### Finding the shear strain between [1-100] and [0001] at which Co (hcp) reaches a wanted mean nearest-neighbour distance

For Co (hcp), we ask which shear strain between [1-100] and [0001] gives a mean nearest-neighbour distance of 2.405 Å, with a tolerance of 0.003 Å, and answer it with rMS-RPBEl runs in VASP. Runs can be performed at 0, +1.5, +3 and +4.5 %, but not at any intermediate setting.

Our first run is at +1.5 % and gives 2.441 Å.

That is above the target. A second run, at +4.5 %, gives 2.405 Å and shows the direction. This matches the target of 2.405 Å within the tolerance, so the search ends.